Searching ruthenium-doped crystals that contain oxygen for a given gap between filled and empty levels

Take 9 ruthenium-doped crystals that contain oxygen. We're looking for a gap between filled and empty levels of 0.29 eV, to within 0.02 eV. We compute one candidate at a time, with PBEsol in the unnamed plane-wave code.

First, the change in volume per atom of each candidate. These come from earlier calculations.

<table>
<tr><th>candidate</th><th>crystal structure</th><th>defect</th><th>change in volume (%)</th></tr>
<tr><td>Ta2O5</td><td>Cmmm</td><td>Ru-doped, cell of 28 atoms</td><td>-1.08</td></tr>
<tr><td>SnO2</td><td>P4_2/mnm</td><td>Ru-doped, cell of 24 atoms</td><td>-1.59</td></tr>
<tr><td>MgTiTa2O8</td><td>P2</td><td>Ru-doped, cell of 24 atoms</td><td>-1.05</td></tr>
<tr><td>LaNbO4</td><td>I4_1/a</td><td>Ru-doped, cell of 48 atoms</td><td>0.04</td></tr>
<tr><td>Al2O3</td><td>R-3c</td><td>Ru-doped, cell of 70 atoms</td><td>0.98</td></tr>
<tr><td>SrTiO3</td><td>I4/mcm</td><td>Ru-doped, cell of 40 atoms</td><td>0.10</td></tr>
<tr><td>ZrO2</td><td>P4_2/nmc</td><td>Ru-doped, cell of 48 atoms</td><td>0.81</td></tr>
<tr><td>LaAlO3</td><td>R-3c</td><td>Ru-doped, cell of 40 atoms</td><td>1.84</td></tr>
<tr><td>MgTa2O6</td><td>P4_2/mnm</td><td>Ru-doped, cell of 36 atoms</td><td>-0.79</td></tr>
</table>

For ruthenium-doped crystals that contain oxygen, a larger change in volume per atom mostly goes with a smaller gap between filled and empty levels. That is what earlier results show. So it guides our choice. First candidate: Ru-doped LaNbO4. Result: 0.02 eV. That's below the target. We go for a smaller change in volume per atom: Ru-doped SnO2, with -1.59 %. Result: 0.29 eV. That is close enough to 0.29 eV. We are done after two runs.